Finding the biaxial strain in the (110) plane at which CuAg3I4 (P-43m) reaches a set density

Search over biaxial strain in the (110) plane for CuAg3I4 (P-43m). Target density: 5.38 g/cm³ within 0.01 g/cm³. Each run is a MACE-MPA-0 calculation in MACE. Calculations can be done for 0, +0.8, +1.6 and +2.4 % and for no other settings.

Run 1, at 0 %: 5.42 g/cm³.

Current value: too high. Since stretching a crystal usually lowers its density, the search moves toward +0.8 %. The run at +0.8 % gives 5.38 g/cm³. This is close enough. The search is complete after two runs.